**Finding the biaxial strain in the (0001) plane that gives SiSn (P-6m2) the wanted minimum direct gap**

At what biaxial strain in the (0001) plane does the minimum direct gap of SiSn (P-6m2) come to 0.454 eV, within 0.020 eV? This is settled by calculations with VASP using r2SCAN. Calculations are available only at -2.4, -1.6, -0.8 and 0 %, so the answer has to be drawn from these settings.

Starting at -2.4 %, one obtains 0.739 eV. A value that is too high at the very end of the range leaves only the settings on one side to be tried, and the search accordingly moved to -1.6 %, where the result was 0.621 eV. Linear estimation from the two most recent results places the target near -0.47 %. The closest setting on offer is -0.8 %, where the result is 0.505 eV. The last step went in the right direction but not far enough, so the next run is made further on, at 0 %, giving 0.394 eV. The target of 0.454 eV falls between the results for -0.8 % and 0 %, two neighbouring settings, and since neither is within the tolerance, the search concluded without a match. The closest result is that of -0.8 %, at 0.505 eV, while a straight line between the two points meets the target at about -0.43 %.